Which of 11 crystals that contain antimony has an effective electron mass of 1.81 mₑ, within 0.20 mₑ, is determined by calculating the effective electron mass for one candidate at a time with r2SCAN+D3(BJ)-ATM in the unnamed plane-wave code. The table below lists the band gap of each candidate, taken from earlier calculations.

| candidate | band gap (eV) |
|---|---|
| SbI3Cl5F3 (P1) | 1.9 |
| Zn3Ga3Sb2AsS3 (Cm) | 0.7 |
| Zn3Ga3SbAs2S3 (Cm) | 1.1 |
| Bi2Sb2Te3Se3 (Cm) | 0.7 |
| SbI3F8 (P-1) | 2.0 |
| In4SbP3 (P-43m) | 0.4 |
| Zn3Al3Sb2AsSe3 (Cm) | 1.1 |
| SbI3ClF7 (P1) | 2.0 |
| Ga5SbAs4 (Imm2) | 0.6 |
| Zn3Al3SbAs2Se3 (Cm) | 1.5 |
| GaAlSb2 (P3m1) | 0.6 |

Among crystals that contain antimony, a larger band gap has mostly gone with a larger effective electron mass in earlier results. The choice of candidate is guided by this.

A value of 0.16 mₑ is calculated for the first candidate, Zn3Ga3Sb2AsS3.

As the last value lies below the target, Zn3Al3SbAs2Se3, with a larger band gap of 1.5 eV, follows. It yields 0.15 mₑ.

The result for Zn3Al3SbAs2Se3 moved away from the target, against the rule of thumb, so the band gap is not all that counts. The search is continued. A larger band gap is sought because the last value is too low. The candidate SbI3F8 (2.0 eV) is taken and gives 3.85 mₑ.

A smaller band gap is sought because the last value is too high. The candidate SbI3Cl5F3 (1.9 eV) is taken and gives 1.75 mₑ.

This result is close enough to 1.81 mₑ, and the crystal is taken as the one sought. In total, four runs were made.